The search concerns which of 10 crystals that contain nitrogen has a formation energy of -1.48 eV/atom to within 0.07 eV/atom. Candidates are evaluated one by one using AM05 in SIESTA. The following table lists the candidates together with their volume per atom, taken from earlier calculations.

```
candidate     structure  volume per atom (Å³)
Y3InN             Pm-3m                  21.8
TiW3N2             Imm2                  11.8
ZrTi2V2N5          Immm                   9.6
Co2NCl             P3m1                  12.2
GaInAsN             R3m                  19.3
TiTa3N2            P3m1                  12.9
Hf2Ti2CN          I-4m2                  14.2
ZrNF       half-Heusler                  11.5
In2PN              P3m1                  20.6
AlGa2N3              R3                  11.2
```

Candidates are selected on the basis that, for crystals that contain nitrogen, earlier results mostly link a larger volume per atom with a higher formation energy.

1. The search begins with GaInAsN, for which a formation energy of -0.05 eV/atom is calculated.
2. The value exceeds the target, so a candidate with a smaller volume per atom is chosen. For AlGa2N3 (11.2 Å³), -0.96 eV/atom is obtained.
3. Since this result is too high, a crystal with a smaller volume per atom is selected next: ZrTi2V2N5, with 9.6 Å³, which gives -1.70 eV/atom.

The search was concluded without a match. Based on the results obtained and the selection rule applied, the sought crystal is expected to have a volume per atom between 9.6 Å³ and 11.2 Å³, but no untried candidate falls within this interval. The closest result, -1.70 eV/atom, was obtained for ZrTi2V2N5.